# Selecting among crystals that contain lead by formation energy

Among 13 crystals that contain lead, we seek one whose formation energy is -0.88 eV/atom within 0.10 eV/atom, calculating candidates one by one with LDA in GPAW. For all candidates, the mean atomic mass is available beforehand:

```
candidate	structure	mean atomic mass (u)
BaPb3	R-3m	189.73
TaPbSeS	P31m	124.80
Ba2CaZr4PbO12	I4/mmm	53.94
CaZr2PbO6	Pmm2	52.57
Mg3PbO4	I4mm	43.01
CdPbS2	R3m	95.93
ZrTiPb2O6	P4mm	64.95
Si3Ge5Pb3C	P3m1	90.08
SiPb3	P-4m2	162.42
Ca2Au2Pb	P4/mbm	136.26
La2SnPbO6	R3	69.97
Ge2PbC3	P3m1	64.75
SrHfTiPbO6	I-4	61.72
```

Earlier results for crystals that contain lead show that those with a higher mean atomic mass mostly have a higher formation energy, and this guides the choice of candidates.

1. Calculation starts with Mg3PbO4, whose formation energy comes out at -2.20 eV/atom.
2. The value is too low, which points to a higher mean atomic mass. The next candidate, La2SnPbO6 at 69.97 u, gives -2.66 eV/atom.
3. Contrary to the rule of thumb, La2SnPbO6 takes the value further from the target, which shows that the mean atomic mass alone does not decide it. The search goes on. The next candidate, TaPbSeS, has a higher mean atomic mass of 124.80 u, chosen because the last result was too low. Its result is -0.88 eV/atom.

This crystal meets the target of -0.88 eV/atom, so the search ends after three runs.